Screening crystals that contain antimony for a target Debye temperature

We look among 13 crystals that contain antimony for one with a Debye temperature of 282.6 K, within 6.0 K. The Debye temperature is calculated for one candidate at a time, with MACE-MPA-0 in MACE 0.3.16. Below, each candidate appears with its known mean atomic mass.

| candidate | structure | mean atomic mass (u) |
|---|---|---|
| Ga3InSb3As | Amm2 | 95.52 |
| GaIn3SbAs2P | Pm | 89.60 |
| GaInSb2 | P-4m2 | 107.02 |
| SnSbPS6 | R3 | 51.53 |
| GaIn3Sb3P | Pm | 101.30 |
| Al6Sb5As | Cm | 70.47 |
| Hf3Sb2S3 | P-62m | 109.40 |
| Al4In2Sb3As3 | Cm | 77.30 |
| TaNb2Sb | Ama2 | 122.13 |
| PbSbPO6 | P312 | 50.66 |
| Ga6Sb5As | Cm | 91.84 |
| Na6SbAsO8 | P23 | 28.91 |
| Al4SbAs2P | Pmm2 | 51.31 |

For crystals that contain antimony, mean atomic mass and Debye temperature mostly move in opposite directions in earlier results. A higher mean atomic mass therefore suggests a lower Debye temperature. The search begins with Al6Sb5As, which gives 272.9 K. Since the value is too low, we try SnSbPS6. Its mean atomic mass of 51.53 u is lower. The result is 253.5 K. SnSbPS6 breaks the rule of thumb. Its result lies further from the target. Other factors besides mean atomic mass matter. The search continues. Since the value is too low, we try Na6SbAsO8. Its mean atomic mass of 28.91 u is lower. The result is 285.5 K. It meets the target within the tolerance. The search ends after three runs.